Finding the strain along [111] under uniaxial stress that gives Cs2LiBiBr6 (Fm-3m) the uniaxial stress we want

This example shows how to search for the strain along [111] under uniaxial stress that brings the uniaxial stress of Cs2LiBiBr6 (Fm-3m) to -0.32 GPa, within 0.03 GPa. Each run is a PBE+D3 calculation in SIESTA. We are limited to a fixed set of settings here, namely -1, -0.5, +0.5 and +1 %, so no other values can be chosen.

At -0.5 %, the first run comes out at -0.16 GPa. With the value currently too high, we can use the fact that more stretching needs more tensile stress. This points us to -1 %, which gives -0.32 GPa. This is near enough to -0.32 GPa, so we stop after two runs.